The question is which of the 12 films that contain antimony reaches a surface energy of 1.181 J/m² within 0.010 J/m². Each candidate gets its own calculation with PBE in VASP 6.6.1. Earlier calculations provide the mean nearest-neighbour distance of every candidate. The table shows them.

```json
[
  {"candidate": "AlGa2SbP2(11-20)", "crystal structure": "P3m1", "film": "6.1 Å", "mean nearest-neighbour distance (Å)": 2.4218},
  {"candidate": "PdSbS(001)", "crystal structure": "P2_13", "film": "9.4 Å", "mean nearest-neighbour distance (Å)": 2.4899},
  {"candidate": "Ga5SbAs2P2(11-20)", "crystal structure": "R3m", "film": "8.1 Å", "mean nearest-neighbour distance (Å)": 2.4290},
  {"candidate": "MnSb4(110)", "crystal structure": "C2/m", "film": "11.8 Å", "mean nearest-neighbour distance (Å)": 2.6756},
  {"candidate": "Al2GaSb2As(11-20)", "crystal structure": "P3m1", "film": "8.6 Å", "mean nearest-neighbour distance (Å)": 2.5721},
  {"candidate": "BaCd2BiSb(11-20)", "crystal structure": "P3m1", "film": "7.4 Å", "mean nearest-neighbour distance (Å)": 3.0207},
  {"candidate": "InAu2BiSb2(11-20)", "crystal structure": "R3m", "film": "9.3 Å", "mean nearest-neighbour distance (Å)": 2.7906},
  {"candidate": "AlGaSbAs(11-20)", "crystal structure": "R3m", "film": "6.3 Å", "mean nearest-neighbour distance (Å)": 2.5295},
  {"candidate": "In5Sb3As2(100)", "crystal structure": "I-4m2", "film": "6.9 Å", "mean nearest-neighbour distance (Å)": 2.7615},
  {"candidate": "HfZnSb2(11-20)", "crystal structure": "R3m", "film": "9.0 Å", "mean nearest-neighbour distance (Å)": 2.8077},
  {"candidate": "AlGaIn2Sb4(11-20)", "crystal structure": "R3m", "film": "9.1 Å", "mean nearest-neighbour distance (Å)": 2.7477},
  {"candidate": "B3SbP2(11-20)", "crystal structure": "P3m1", "film": "6.8 Å", "mean nearest-neighbour distance (Å)": 1.9772}
]
```

For films that contain antimony, earlier results link mean nearest-neighbour distance and surface energy. A larger mean nearest-neighbour distance usually comes with a lower surface energy. The next candidate is chosen on this basis.

The first calculation, for PdSbS(001), gives 0.415 J/m².

That is too low. The next candidate has a smaller mean nearest-neighbour distance. It is B3SbP2(11-20), at 1.9772 Å, and it gives 1.178 J/m².

This crystal is the one sought. No further candidates need checking.